# Screening of silicon vacancies for defect formation energy

Calculations with PBEsol in GPAW 26.7.0 are used to search 9 silicon vacancies for a defect formation energy of 6.73 eV, within 0.20 eV. One candidate is calculated at a time. The candidates and their outward shift of the neighbours, as obtained in earlier calculations, are listed in the table below.

| candidate | crystal structure | defect | mean outward shift of neighbours (Å) |
|---|---|---|---|
| SiC | Cmc2_1 | Si vacancy (site 1 of 2), +2% biaxial strain in the (11-20) plane, cell of 31 atoms | 0.31 |
| YAlSi | Cmcm | Si vacancy, cell of 35 atoms | -0.02 |
| Si3Ge3Sn2 | P3m1 | Si vacancy (site 1 of 3), cell of 31 atoms | -0.50 |
| Si4Ge5Sn | R3m | Si vacancy (site 2 of 4), cell of 29 atoms | -0.29 |
| Si7SnC8 | Pm | Si vacancy (site 4 of 7), cell of 31 atoms | 0.17 |
| ZrCuSiP | P4/nmm | Si vacancy, cell of 31 atoms | 0.00 |
| Si5SnC6 | Cm | Si vacancy (site 3 of 5), cell of 23 atoms | 0.39 |
| Si3Ge4Sn | Pmm2 | Si vacancy (site 2 of 2), cell of 31 atoms | -0.29 |
| ZrSiC2 | R3m | Si vacancy, cell of 27 atoms | 0.47 |

For silicon vacancies, earlier results indicate that the defect formation energy is mostly higher where the outward shift of the neighbours is larger. This trend is used to select the next candidate.

1. The first candidate is the Si vacancy in Si3Ge4Sn, whose defect formation energy comes out as 2.31 eV.
2. With the result too low, a candidate with a larger outward shift of the neighbours is selected, namely the Si vacancy in SiC at 0.31 Å. It yields 6.59 eV.

This is the crystal that was sought, and the search ends.